The target is a density of 8.80 g/cm³ for Zr3HfC2N2 (Cm), with a tolerance of 0.03 g/cm³. The setting varied is biaxial strain in the (001) plane. Each run is a PET-OMAD-S calculation in UPET. Calculations can be run at -4.5, -3, -1.5 and 0 % and at no other settings.

The search starts at −3 %. The result there is 9.00 g/cm³. So far the result is too high. Since stretching a crystal usually lowers its density, the search moves to −1.5 %. The value there is 8.81 g/cm³. This lies close enough to the target of 8.80 g/cm³. The search stops after two runs.